# Worked exercise: setting the lattice parameter a of Ti3Sn3N8 (P-6) through the share of N replaced by C

Task: find the share of N replaced by C that gave Ti3Sn3N8 (P-6) a lattice parameter a of 8.6515 Å, to within 0.0040 Å. The calculations were done with MACE-MPA-0 in MACE. The available settings were 0, 4.17, 6.25 and 12.5 %, and no calculations were made between or beyond them.

A first run was made at 0 %. It gave 8.6239 Å.

With the first run at the end of the available range and its result too low, every remaining candidate lay on one side. We took 6.25 % next and obtained 8.6641 Å.

From the last two runs, a linear estimate put the target at about 4.3 %. The nearest setting we could use was 4.17 %. It gave 8.6506 Å.

The value was within the tolerance of the target, which ended the search.